### Finding a target effective electron mass among crystals of four elements

Using SCAN in VASP, we calculate the effective electron mass of 8 crystals of four elements one at a time until one reaches 0.641 mₑ, within 0.020 mₑ. rev-vdW-DF2 supplies the relaxed structures on which these calculations rest.

We already know the minimum direct gap of each candidate from previous calculations. The values are as follows.

```
candidate   structure  minimum direct gap (eV)
WMo3Se4S4          Pm                     1.13
SnPbNF           Amm2                     1.33
ZnGeSn2O4          Cm                     1.40
WMo2Se2S4        P3m1                     0.96
ScGe2SbTe5       P3m1                     0.37
SnPbTeS        Pmn2_1                     0.72
Mo4Te2SeS5         Cm                     0.73
Ge2BiSbTe5       P3m1                     0.31
```

Earlier results on crystals of four elements point to a trend: where the minimum direct gap is larger, the effective electron mass is mostly larger. This trend guides the choice. We begin the search with WMo3Se4S4 and obtain 0.678 mₑ. The value is too high. Next comes WMo2Se2S4, whose minimum direct gap of 0.96 eV is smaller, and it gives 0.622 mₑ. This crystal meets the requirement, and we end the search.